At which biaxial strain in the (001) plane does AlP (zinc blende) attain a mean nearest-neighbour distance of 2.392 Å, within 0.002 Å? The question was addressed by a series of GFN1-xTB calculations in tblite. Runs can be carried out at -2, -1, 0, +1 and +2 % and at no other settings.

Starting at 0 % gave 2.408 Å.

It is known that stretching a crystal usually moves its atoms apart. Because the current value is too high, -1 % was chosen next, and it yielded 2.400 Å.

Joining the last two results by a straight line puts the target at roughly -2.0 %. At -2 %, the nearest available setting, the result was 2.393 Å.

With this result inside the tolerance, the search was concluded after three runs.